To find a minimum direct gap of 0.5 eV within 0.1 eV among 15 crystals that contain oxygen, we calculated the candidates one at a time with PBEsol in GPAW 26.7.0.

The candidates and their known values of mean atomic mass are listed below.

```
candidate  structure  mean atomic mass (u)
TiSiO4          Imm2                 23.32
ScAuO2      P6_3/mmc                 68.48
SrCaTi2O6       Imm2                 31.94
SrTiO3        I4/mcm                 36.70
MgCdSnO3        P3m1                 50.57
ZrTiO4        Pmc2_1                 33.85
Pb2SbPO6        Pmm2                 66.31
LaLuAl2O6      Fm-3m                 46.38
BaHfBi2O6        R32                 82.98
MgZn3O4        I-42m                 35.56
NbInTe2O2       P2_1                 82.49
Si2GePbO8       C2/m                 38.67
WTeO6         P2_1/c                 50.93
Zn4Ga2O7    P6_3/mmc                 39.46
K3BiO3         P2_13                 53.47
```

In earlier results for crystals that contain oxygen, the ones with a higher mean atomic mass have mostly had a smaller minimum direct gap. We use this to pick the next candidate.

1. The search begins with Pb2SbPO6, at 0.8 eV.
2. Since that is too high, we pick ScAuO2, whose mean atomic mass is higher at 68.48 u. Its result is 2.0 eV.
3. ScAuO2 didn't behave as the rule of thumb suggests, and the result drifted from the target. Other factors besides the mean atomic mass matter here, and we keep going. Since that is too high, we pick BaHfBi2O6, whose mean atomic mass is higher at 82.98 u. Its result is 0.5 eV.

That fits, so the search stops with this crystal.